Finding the isotropic strain at which K2S (antifluorite) reaches a set pressure

Target for K2S (antifluorite): a pressure of 1.50 GPa, within 0.08 GPa. I vary the isotropic strain and calculate each setting with PBE in the unnamed code. I can only run the calculations at -2.5, -2, -1.5, -1, -0.5, +1, +1.5, +2 and +3 %.

Run 1, at +3 %, gives -1.33 GPa. The last result is too low, and compressing the lattice raises the pressure. I therefore chose +1.5 % as the next setting. Result: -0.73 GPa. Taking the last two points as a straight line puts the target at roughly -4.07 %, so I go to -2.5 %, the nearest setting. It gives 1.65 GPa. The target is bracketed by -2.5 % and +1.5 %. Next run at -1 %: 0.60 GPa. With the target between the values at -2.5 % and -1 %, I pick -1.5 % between them. It gives 0.92 GPa. The results at -2.5 % and -1.5 % bracket the target. I try -2 %, in between, and get 1.27 GPa. Neither -2.5 % nor -2 % gets within the tolerance of the target, although 1.50 GPa lies between their results and no setting lies between them. I record -2.5 % as closest, at 1.65 GPa. By linear interpolation, 1.50 GPa would be reached at about -2.30 %.